**Finding the wanted maximum zone-centre phonon frequency without LO shift among crystals that contain tin**

This exercise looks for a maximum zone-centre phonon frequency without LO shift of 487 cm⁻¹, within 30 cm⁻¹, among 15 crystals that contain tin. Candidates are run one after the other with PET-OMat-S in UPET 0.3.1. Below, the candidates are listed with their known mean atomic mass.

| candidate | mean atomic mass (u) |
|---|---|
| SiGe4Sn5 (Cm) | 91 |
| CdNiSn2 (P-3m1) | 102 |
| Zn3SnTe4 (P4/mmm) | 103 |
| Si3Sn3P8 (P-6) | 49 |
| Ni5AuSn2 (Amm2) | 91 |
| Sn5C3 (Cm) | 79 |
| NiCuAgSn (Pmm2) | 87 |
| MnAlNiSn (F-43m) | 65 |
| TiSnPb3C3 (P3m1) | 103 |
| Si3Sn5C2 (Cm) | 70 |
| FeCuSn2O6 (R3) | 45 |
| Co3NiSn4 (R3) | 89 |
| BaSnS2 (R-3m) | 80 |
| Ta2NiSnO8 (C2/m) | 56 |
| Cs2CdSnI6 (P4/m) | 126 |

For crystals that contain tin, earlier results link a higher mean atomic mass to a lower maximum zone-centre phonon frequency without LO shift in most cases. The choice of candidates follows this rule.

1. We start with BaSnS2 and obtain a maximum zone-centre phonon frequency without LO shift of 218 cm⁻¹.
2. The result falls short of the target. We pick a crystal with a lower mean atomic mass, Ta2NiSnO8 at 56 u, and obtain 908 cm⁻¹.
3. A straight line through the last two results puts the target at a mean atomic mass of about 71 u. Of those left, Si3Sn5C2 comes nearest (70 u), and it gives 962 cm⁻¹.
4. Si3Sn5C2 does not follow the rule of thumb: its result lies further from the target. Other factors besides the mean atomic mass matter, so we continue. We need a lower value and therefore a higher mean atomic mass. The next candidate, Sn5C3 (79 u), yields 508 cm⁻¹.

This is the crystal the search was looking for.